Adjusting shear strain between [0001] and [1-100] to reach a specified Fermi velocity in TaMoCN (P3m1)

Which shear strain between [0001] and [1-100] gives TaMoCN (P3m1) a Fermi velocity of 3.46 ×10⁵ m/s, to within 0.01 ×10⁵ m/s? This is determined by calculations with PBE in GPAW 26.7.0. Only the settings 0, +1.2, +2.4 and +3.6 % are available for runs.

A first calculation at 0 % yields 3.56 ×10⁵ m/s. Too high at the extreme setting, so the next run moves inward. At +2.4 % the result is 3.49 ×10⁵ m/s. From the last two runs, a linear estimate gives roughly +3.4 %. The closest setting that can be used is +3.6 %. It yields 3.46 ×10⁵ m/s. This is within the tolerance, and the search ends after three runs.